This workflow looks for the biaxial strain in the (001) plane that brings the volume per atom of Nb2W2Mo (I4/mmm) to 16.611 Å³, with a tolerance of 0.050 Å³. The calculations use LDA in VASP. Calculations are possible at 0, +1.5, +3 and +4.5 %. Settings in between these values are not covered.

The search starts at 0 %, where the result is 15.997 Å³. The current result is too low. Since stretching a crystal usually gives it more volume, the next setting is chosen on the side that corrects this, which is +1.5 %. It gives 16.305 Å³. A linear estimate from the last two results places the target near +3.0 %. The next run is therefore at +3 %, the closest setting available, and it gives 16.614 Å³. That is close enough to the target of 16.611 Å³, and the search stops after three runs.